**Target band gap of HC2 (P2_1/c): search over pressure**

The band gap of HC2 (P2_1/c) is to reach 2.25 eV, within 0.01 eV, by choice of the pressure. Runs use r2SCAN+D3(BJ) in the unnamed plane-wave code. The settings open to calculation are 0, 1, 2 and 3 GPa, and no others.

First run at 2 GPa: 2.32 eV. Too high. With one run the direction is unknown, so a second run is made at 0 GPa: 2.53 eV. A linear estimate through the last two results gives about 2.7 GPa. Nearest available is 3 GPa: 2.25 eV. With 2.25 eV, the run at 3 GPa meets the target after three runs.